### Finding a given minimum direct gap among crystals that contain sulfur

The question is which of 13 crystals that contain sulfur has a minimum direct gap of 0.41 eV, within 0.08 eV. The minimum direct gap is calculated with PBE+D4 in VASP 6.6.1, one candidate at a time.

Previous calculations provide the formation energy for all candidates, as follows:

| candidate | formation energy (eV/atom) |
|---|---|
| Na2S (P6_3/mmc) | -1.023 |
| Zn3SeS2 (C222) | -0.670 |
| Na6S2ClO8F (Fm-3m) | -2.011 |
| Cd3SeS2 (C2) | -0.581 |
| CdHgS2 (P3m1) | -0.440 |
| Hg3SeS2 (C2) | -0.192 |
| AlGaIn2S6 (P-6m2) | -0.730 |
| Al2SeS (P-6m2) | -0.782 |
| GaInS2 (R3m) | -0.624 |
| MgHgS2 (P3m1) | -0.863 |
| ZnHgS2 (P3m1) | -0.507 |
| Na2S (Pnma) | -1.082 |
| Al5AuS8 (F-43m) | -1.051 |

Earlier results for crystals that contain sulfur point to a rule that holds for most of them: a higher formation energy goes with a smaller minimum direct gap. The candidates were picked on that basis.

1. The search begins with Zn3SeS2, whose minimum direct gap is 1.21 eV.
2. Above the target. CdHgS2 has a higher formation energy, -0.440 eV/atom, and gives 0.25 eV.
3. A linear estimate through the last two results puts the formation energy at about -0.478 eV/atom. The nearest remaining crystal, ZnHgS2 at -0.507 eV/atom, gives 0.45 eV.

This is the crystal I was looking for, so the search ends here.